## Locating the pressure at which PtRu (WC type) attains a given change in volume per atom

Using Quantum ESPRESSO with PBEsol, we determine the pressure at which the change in volume per atom of PtRu (WC type) comes to −1.83 %, allowing a tolerance of 0.09 %. Runs are limited to 2, 4, 6 and 8 GPa, and no intermediate settings are available.

At 4 GPa, the starting point, the result is −1.22 %. Because this is above the target and one run cannot show the trend, a second run at 6 GPa is needed. It yields −1.80 %. This lies within the tolerance, and the search is complete after two runs in total.